**Picking one of the films with (110) faces that contain oxygen by its ionisation energy**

Which of 11 films with (110) faces that contain oxygen reaches an ionisation energy of 4.2 eV, within 0.1 eV? We compute candidates one by one using PBE in the unnamed plane-wave code.

Earlier calculations give the mean nearest-neighbour distance for each candidate, listed in the table below.

| candidate | crystal structure | film | mean nearest-neighbour distance (Å) |
|---|---|---|---|
| MgZn2O3(110) | Cmc2_1 | 9.7 Å | 1.9349 |
| MgZnCd2S2O2(110) | Amm2 | 3.5 Å | 2.0331 |
| MgO(110) | rock salt | 7.5 Å | 2.0533 |
| CaO(110) | rock salt | 3.4 Å | 2.1589 |
| SnO2(110) | rutile | 10.2 Å | 2.0465 |
| GeO2(110) | rutile | 9.5 Å | 1.8706 |
| SiO2(110) | C222_1 | 13.2 Å | 1.5922 |
| TiTaO4(110) | I4_1md | 9.5 Å | 1.9359 |
| Na5La3Lu2O10(110) | – | 8 Å, Lu at the surface | 2.2333 |
| HfVO4(110) | I4_1md | 7.1 Å | 1.8841 |
| NaLaO2(110) | I4_1/amd | 6.8 Å | 2.2490 |

Within films with (110) faces that contain oxygen, earlier results show that a larger mean nearest-neighbour distance mostly means a lower ionisation energy. The search relies on this rule for these crystals only.

We begin the search at SnO2(110), which yields 7.3 eV. We need a lower value and turn to NaLaO2(110), with a larger mean nearest-neighbour distance of 2.2490 Å. It returns 3.7 eV. From the last two results, a straight line places the target at a mean nearest-neighbour distance of about 2.2209 Å. Na5La3Lu2O10(110), with 2.2333 Å, lies closest and yields 4.3 eV. This crystal fits 4.2 eV, so the search closes after three runs.